The task is to find, among 8 crystals that contain selenium, a crystal with a density of states near the Fermi level of 0.359 states/eV per atom, within 0.010 states/eV per atom. Candidates are calculated one at a time with PW91 in SIESTA. The crystal structures had been relaxed beforehand with rev-vdW-DF2.

The mean atomic mass of each candidate is already known and is listed below.

```
candidate,structure,mean atomic mass (u)
TiReSe2S2,P3m1,76.0
VPtTe2Se2,P2/m,109.9
NbPtTe2Se2,P2/m,116.9
In4Se3,R-3m,99.5
ZrWSeS3,P3m1,75.0
Al4Se3,R-3m,49.3
ReMoSe4,P-6m2,99.7
PtWTe2Se2,P2/m,132.0
```

In earlier results for crystals that contain selenium, the density of states near the Fermi level is mostly higher when the mean atomic mass is higher. This relation is used to select the next candidate. The first candidate is VPtTe2Se2, with a calculated density of states near the Fermi level of 0.616 states/eV per atom. Since the value exceeds the target, a crystal with a lower mean atomic mass is chosen next. This is TiReSe2S2, at 76.0 u, which gives 0.726 states/eV per atom. Contrary to expectation, TiReSe2S2 gave a result further from the target, so the mean atomic mass is not the sole determinant. The search proceeds. With the result too high, the search turns to a lower mean atomic mass. Al4Se3, with 49.3 u, gives 0.359 states/eV per atom. The search ends here, since this crystal meets the target within the tolerance.